Here I looked for the strain along [111] under uniaxial stress that gives ZnS (zinc blende) a volume per atom of 19.719 Å³, allowing a deviation of 0.010 Å³. All runs used PBE+D3(BJ) in CP2K. Keep in mind that we can only run the calculations at -0.75, 0, +0.75 and +1.5 %, so the answer has to be one of those settings.

I started at +0.75 %, which gives 19.643 Å³. The current result is too low, and stretching a crystal usually gives it more volume. Putting those two together, the next setting to try was +1.5 %. It gave 19.716 Å³. That is within the tolerance, so the search stops here.